Finding a crystal with a chosen c-axis product of resistivity and mean free path among crystals of two elements

We want a crystal with a c-axis product of resistivity and mean free path of 9.410 ×10⁻¹⁶ Ω m², give or take 1.000 ×10⁻¹⁶ Ω m², from a set of 14 crystals of two elements. Each candidate gets its own r2SCAN calculation in the unnamed code. From earlier calculations, we already know the volume per atom of every candidate. The table lists them.

```
candidate	structure	volume per atom (Å³)
TaAu3	P4/mmm	17.445
In2Au	P4/mmm	23.177
Pt4Mo	I4/m	15.189
Cu2Ag	P4/nmm	14.024
CuRu3	P-6m2	13.218
Zr3C2	P-3m1	15.739
ZrS	P4/nmm	18.024
CuPt	I4_1/amd	13.600
In2Co	P4/mmm	19.171
RhRu	P4/nmm	13.617
Zr2C	CdI2 type	17.455
NbAl2	P6/mmm	16.175
SrSi2	I4_1/amd	22.780
Zr3Ag	I4/mmm	21.287
```

The choice is guided by earlier results for crystals of two elements. There, crystals with a larger volume per atom mostly had a larger c-axis product of resistivity and mean free path.

1. First up is Zr3C2, with a c-axis product of resistivity and mean free path of 32.447 ×10⁻¹⁶ Ω m².
2. The result is too high. We move to CuRu3, whose volume per atom is smaller at 13.218 Å³, and get 9.604 ×10⁻¹⁶ Ω m².

This is the crystal we were looking for, so the search stops here.